Goal: the biaxial strain in the (001) plane that brings the strain normal to the plane of Sc3Ga2InN6 (Cm) to 1.575 %, within 0.100 %. Each run is a calculation with MACE-MPA-0 in MACE. Runs are possible only at the following settings: -1.5, -0.75, +0.75 and +1.5 %.

I start at −0.75 %, which gives 0.769 %.

The value so far is too low. Since a crystal that is stretched in a plane usually gets thinner across it, the next run moves to −1.5 %, which gives 1.563 %.

This meets the target of 1.575 % within the tolerance, which ends the search.